## Screening crystals of space group I-4m2 for a given maximum zone-centre phonon frequency without LO shift

Target: maximum zone-centre phonon frequency without LO shift = 495 cm⁻¹ ± 20 cm⁻¹. Candidates: 13 crystals of space group I-4m2. Method: PET-MAD-S 1.6 in UPET, one candidate per run. Values of mean nearest-neighbour distance for the candidates, from earlier calculations:

| candidate | mean nearest-neighbour distance (Å) |
|---|---|
| SnSb2Te2S2 | 2.8558 |
| SnBi2Te2S2 | 2.9063 |
| Si9Sn | 2.3870 |
| LiTa2SbN4 | 2.2020 |
| Si5C | 2.1616 |
| NbVC | 2.0358 |
| AlGa4As5 | 2.4556 |
| InGeSbS4 | 2.5996 |
| Zn5Se4S | 2.4220 |
| ScBSe3 | 2.3282 |
| SnAs2Te2S2 | 2.7109 |
| GeAs2Te2S2 | 2.6919 |
| B3PN2 | 1.6669 |

For crystals of space group I-4m2, earlier results indicate that the maximum zone-centre phonon frequency without LO shift is mostly lower where the mean nearest-neighbour distance is larger. The search uses this as a guide.

The first candidate is InGeSbS4, with a maximum zone-centre phonon frequency without LO shift of 275 cm⁻¹.

Too low. Next: ScBSe3, with a smaller mean nearest-neighbour distance (2.3282 Å). Result: 590 cm⁻¹.

From a straight line through the two latest results, the mean nearest-neighbour distance sought is about 2.4101 Å, so Zn5Se4S, whose mean nearest-neighbour distance of 2.4220 Å is nearest among those remaining, is calculated next. It gives 296 cm⁻¹.

A straight line through the last two results puts the target at a mean nearest-neighbour distance of about 2.3585 Å. Of the crystals left, Si9Sn comes nearest, with 2.3870 Å, and gives 498 cm⁻¹.

This is the crystal sought. The search is complete after four runs.